Here we look for the share of Al replaced by Ga at which the lattice parameter a of Al2TeSe (R3m) equals 3.905 Å, within 0.002 Å, based on PBE+D3(BJ) calculations in GPAW 26.7.0. Runs are available only at the following settings: 0, 12.5, 50, 75 and 100 %.

The first calculation is done at 0 % and comes out at 3.899 Å. The search started at one end of the range of settings. That first value was too low, so the search has to head the other way. Trying 50 % gives 3.923 Å.

The last two runs, joined by a straight line, give an estimate of about 12 %. The next run therefore goes to 12.5 %, the nearest available setting, giving 3.906 Å. That is within the tolerance, so the search ends here.